Worked example: searching crystals of three elements for a given degree of spin polarisation near the Fermi level

Among 13 crystals of three elements, we search for one with a degree of spin polarisation near the Fermi level of 69 % within 3 %, calculating each candidate separately with RPBE in VASP. Before these calculations, all structures were relaxed with a different method, PBEsol.

The mean atomic mass of each candidate is already known and listed below.

| candidate | structure | mean atomic mass (u) |
|---|---|---|
| CrAlF5 | Immm | 24.85 |
| CrGaF5 | Immm | 30.96 |
| MnRh2Ge | Heusler | 83.35 |
| VSeO | Pmn2_1 | 48.64 |
| FePd6Pt | P4/mmm | 111.18 |
| CrInF5 | Immm | 37.40 |
| VSO | Pmn2_1 | 33.00 |
| MnCo4Ni3 | P-4m2 | 58.34 |
| VTeO | Pmn2_1 | 64.85 |
| FeCo6Pt | P4/mmm | 75.57 |
| TiMnRh2 | Heusler | 77.16 |
| HfFe2W | P4/mmm | 118.50 |
| Mn3Zn2Au | Cmmm | 82.09 |

Earlier results for crystals of three elements show that those with a higher mean atomic mass mostly have a lower degree of spin polarisation near the Fermi level. This guides the choice of the next candidate. The first candidate is CrAlF5, whose degree of spin polarisation near the Fermi level comes out as 100 %. To bring the value down, MnCo4Ni3 is calculated (mean atomic mass 58.34 u, higher): 39 %. By a straight line through the two latest results, the target lies near a mean atomic mass of 41.87 u. Trying CrInF5 (37.40 u) gives 100 %. The last two results, joined by a straight line, point to a mean atomic mass of about 48.04 u. Nearest among those left is VSeO (48.64 u), which yields 68 %. Here we have found the crystal in question, and no further run is needed.